### Biaxial strain in the (0001) plane needed for a given minimum direct gap in Si3N4 (P31c)

At which biaxial strain in the (0001) plane does Si3N4 (P31c) reach a minimum direct gap of 6.417 eV, within 0.030 eV? Runs with PBE0@PBE in GPAW answer this. These calculations start from structures relaxed with LDA. The grid of settings is fixed at 0, +0.8, +1.6 and +2.4 %, so every run has to use one of these.

At 0 % the result is 6.936 eV. Run one sat at the edge of the available settings and came out too high. With one side left to search, +0.8 % is next. Result: 6.771 eV.

Drawing a line through the last two results gives about +2.52 %. At +2.4 % the result is 6.431 eV. Close enough to the target of 6.417 eV. Search finished.